Which of 12 crystals of three elements has a maximum zone-centre phonon frequency without LO shift of 225.4 cm⁻¹, within 10.0 cm⁻¹? The maximum zone-centre phonon frequency without LO shift is calculated for one candidate at a time with MACE-MPA-0 in MACE. Known values of mean atomic mass for all candidates:

```
candidate,mean atomic mass (u)
CdCoB2 (Amm2),48
GaCuO2 (P-6m2),41
Ti5SiC6 (P31m),28
LuGaGe (Imma),106
Ti3AuC (Pm-3m),71
SrZr3O6 (R32),46
Mg5CuO6 (P2/m),23
SnSb2O6 (P-31m),51
Zn3SiS (P3m1),51
ZrTi2Si2 (I4/mmm),49
Mg3CuO4 (Cm),25
Cr3SnP (P-42_1m),61
```

Earlier results for crystals of three elements show that those with a higher mean atomic mass mostly have a lower maximum zone-centre phonon frequency without LO shift. This guides the choice.

The first candidate is CdCoB2, with a maximum zone-centre phonon frequency without LO shift of 1091.8 cm⁻¹. Since the value exceeds the target, we pick LuGaGe, with a higher mean atomic mass of 106 u. Its result is 232.2 cm⁻¹. This is the crystal the search was looking for. It took two runs.